Goal: an effective electron mass of 1.22 mₑ, within 0.04 mₑ, among 11 crystals of four elements. Candidates are calculated singly with PBEsol in VASP. The band gap of every candidate is already known from earlier calculations. The table lists these values.

| candidate | band gap (eV) |
|---|---|
| TaAlSi2O8 (I-4m2) | 3.850 |
| YScSi2O7 (C2/m) | 4.642 |
| Ca2GaCuTe4 (I-42m) | 0.686 |
| Y2ScInN4 (P2/m) | 0.707 |
| ScAl2GaO6 (I-42m) | 2.184 |
| MgHgSi2S6 (R3) | 1.352 |
| Ga2HgPb2O6 (R-3m) | 1.310 |
| MgAl2Se2S2 (C2) | 2.829 |
| Ba2ScBiO6 (R-3) | 1.884 |
| NaGa2AgTe4 (I-4) | 0.707 |
| MgZnBeTe3 (P3m1) | 1.770 |

Earlier results for crystals of four elements show that those with a larger band gap mostly have a larger effective electron mass. This guides the choice of the next candidate. The calculation for NaGa2AgTe4, the first candidate, gives 0.10 mₑ. The value falls short of the target. A crystal with a larger band gap is next, TaAlSi2O8 with 3.850 eV, and it gives 1.21 mₑ. That meets the tolerance. The search ends here after two runs.